Finding the biaxial strain in the (001) plane that gives In2AsP (P-4m2) a wanted mean nearest-neighbour distance

The question here concerns In2AsP (P-4m2): what biaxial strain in the (001) plane brings its mean nearest-neighbour distance to 2.6008 Å, give or take 0.0020 Å? Calculations with PBE+D3, carried out in CP2K 2026.2, provide the answer. A run is possible at each of -1.2, 0, +1.2 and +2.4 %, and these are the only settings we can use.

The first run, at 0 %, gives 2.6041 Å. The result up to this point is too high. It is known that stretching a crystal usually moves its atoms apart, so the setting has to be shifted accordingly, and with −1.2 % the calculation gives 2.5947 Å. Between the neighbouring settings −1.2 % and 0 % the result passes the target of 2.6008 Å, but neither of them lands within the tolerance. The search therefore stops here, with 0 % as the closest setting at 2.6041 Å. Drawing a straight line between the two results, one would expect to hit the target at about −0.4 %.